The volume per atom of Zn4Te3Se (R3m) is to be brought to 27.911 Å³, within 0.020 Å³, by adjusting the strain along [0001] under uniaxial stress. All runs use PBE in VASP. The admissible settings are limited to -1.5, -0.75, 0, +0.75 and +1.5 %.

At 0 %, the initial calculation yields 28.026 Å³. At this stage the result is too high. It is known that stretching a crystal usually gives it more volume. The search therefore moves to -0.75 %, where the value is 27.912 Å³. With this result inside the tolerance, the search stops.